Searching crystals that contain tungsten for a target elastic constant C33

The aim is to find, among 16 crystals that contain tungsten, one with an elastic constant C33 of 317.0 GPa (tolerance 20.0 GPa). Each candidate is calculated in turn with PET-OMat-S in UPET.

From earlier calculations, the candidates have the following formation energies:

```
candidate         formation energy (eV/atom)
TiNiRuW (P4mm)                         -0.17
AlNiCuW (P4mm)                         -0.13
ZrTi2WN4 (P-3m1)                       -1.16
CoW4P (P4/mcc)                         -0.04
Ti2Ru3W (P4/mmm)                       -0.42
Au4W (I4/m)                             0.39
Ta2PtW (P4/mmm)                        -0.28
Ti2VMn4W (R-3m)                        -0.30
Cr2WMoN2 (P4mm)                        -0.24
Zr2HfW3N6 (P-6)                        -1.07
WMoN2 (P-3m1)                          -0.38
TaNbW2CN3 (P4mm)                       -0.45
Cr5W2N7 (P-6m2)                        -0.46
TaCr2WN2 (P4mm)                        -0.47
HfNb2WN2 (P4mm)                        -0.62
TiNbCo8W2 (P3m1)                       -0.10
```

Earlier results for crystals that contain tungsten show that those with a higher formation energy mostly have a lower elastic constant C33, which guides the choice.

The search begins with Ti2Ru3W, at 355.9 GPa. Too high. Next is Ti2VMn4W, with the higher formation energy of -0.30 eV/atom, giving 307.3 GPa. That is within tolerance. This crystal is the one looked for, and the search ends.